The question here is at which strain along [0001] under uniaxial stress the transverse strain of K4SeS (R-3m) comes to -0.254 %, to within 0.050 %. Calculations with PBEsol in VASP are used to find it. For this question, results are available only for -1.6, -0.8, +0.8 and +1.6 %.

Our starting point is -1.6 %. There the result is 0.498 %.

The result is too high. Physics helps with the next choice here: a crystal that is stretched in one direction usually shrinks across it. Following this, we move to +0.8 %, which gives -0.244 %. Since this falls within the tolerance, the search ends after two runs.